The question to be answered is at which share of Ga replaced by Al the formation energy of Ga3InSb2As2 (Pm) reaches -0.207 eV/atom, within 0.004 eV/atom. It is answered by calculations with PBEsol in GPAW 26.7.0. Only a limited set of settings is available for the calculations, namely 0, 33.3, 66.7 and 100 %.

The search is begun at 33.3 %, where -0.182 eV/atom is found. A value above the target is obtained, and a second point is needed to see the trend. At 66.7 %, the result is -0.199 eV/atom.

The change was in the right direction but too small. A run at 100 %, further along, yields -0.218 eV/atom. The target of -0.207 eV/atom cannot be met with the available settings. It falls between the results for the adjacent settings 66.7 % and 100 %, neither of which is close enough. The setting 66.7 % is the nearest, with -0.199 eV/atom. By straight-line interpolation, the target would be reached at about 81 %.